### Searching crystals that contain titanium for a wanted elastic constant C11

Among 14 crystals that contain titanium, we are looking for one whose elastic constant C11 is 183 GPa, to within 10 GPa. Each candidate is calculated in turn with PBEsol in the unnamed code. The table below gives the formation energy for each candidate, taken from earlier calculations.

| candidate | structure | formation energy (eV/atom) |
|---|---|---|
| TiNbN2 | P4/nmm | −1.544 |
| TiTaIrMo | F-43m | −0.583 |
| TiCrSiC3 | P3m1 | 0.133 |
| TiMo2 | CdI2 type | −0.135 |
| ZrTiGe | I4/mmm | −0.541 |
| Ti5AlSb2 | I4/mcm | −0.557 |
| TiCoAg2 | P4mm | −0.035 |
| Ti2CuAg | P4mm | −0.100 |
| TiTa2NbGe4 | I-4m2 | −0.161 |
| Ti2TaRu3 | P4/mmm | −0.614 |
| TiTaGe2 | R-3m | −0.273 |
| Ti5NbC3 | P31m | −0.650 |
| TiNbPtRu | P4mm | −0.599 |
| TiPtMo2 | P4_2/mmc | −0.339 |

Earlier results show that, for crystals that contain titanium, the elastic constant C11 is mostly lower where the formation energy is higher. This is the rule we use to pick candidates.

First up is TiTaGe2. Its elastic constant C11 is 211 GPa.

Too high. The next candidate should have a higher formation energy, so we pick TiMo2, with −0.135 eV/atom, and get 313 GPa.

The result for TiMo2 moved away from the target, against the rule of thumb, so formation energy is not all that matters. The search goes on. We are too high, which points to a crystal with a higher formation energy. With −0.035 eV/atom, TiCoAg2 fits, and it gives 182 GPa.

This crystal matches the target of 183 GPa, so the search ends after three runs.